**How a crystal with a target maximum atomic spin moment is picked out from sheets that contain phosphorus**

Here it is shown how one of 8 sheets that contain phosphorus can be found with a maximum atomic spin moment within 0.070 μB of 2.292 μB. Each calculation is made with rev-vdW-DF2 in VASP and covers a single candidate. Before the search is started, the known values of density of states near the Fermi level for the candidates are listed, taken from earlier calculations.

```
candidate                            form  DOS within 0.2 eV of the Fermi level (states/eV per atom)
CrPI         turned 180°, P over a hollow                                                      0.630
MnPSe3                       single layer                                                      0.408
Fe2PCl                           4 layers                                                      0.673
Mn2As3P2Cl3                      2 layers                                                      0.249
MnInPCl                          2 layers                                                      0.604
Fe2PBr                           4 layers                                                      0.698
MnCrP2S6                     single layer                                                      0.224
Mn2P2Te3S3                       2 layers                                                      0.362
```

The choice of candidates can be guided by earlier results for sheets that contain phosphorus. In those, the maximum atomic spin moment was mostly smaller when the density of states near the Fermi level was higher.

First, Mn2As3P2Cl3 is calculated, and a value of 3.958 μB is found. This result is too high, so a crystal with a higher density of states near the Fermi level is chosen next: CrPI, whose density of states near the Fermi level is 0.630 states/eV per atom. It gives 2.362 μB. With this crystal the target is reached, so no further candidates need to be calculated.